For CsNaPdI2Br4 (I-4m2), we search for the pressure that gives a density of 5.54 g/cm³ within 0.05 g/cm³. The calculations use r2SCAN+D3(BJ)-ATM in the unnamed plane-wave code. Calculations are possible at 0, 1.5, 3 and 6 GPa and at no intermediate or further settings.

We start at 0 GPa and obtain 4.55 g/cm³. The value so far is too low. Since pressure raises the density, the next run moves to 3 GPa, which gives 5.12 g/cm³. From a linear estimate through the last two runs, the target lies at about 5.2 GPa. The closest setting we can use is 6 GPa, which gives 5.55 g/cm³. With this value inside the tolerance, no further run is needed.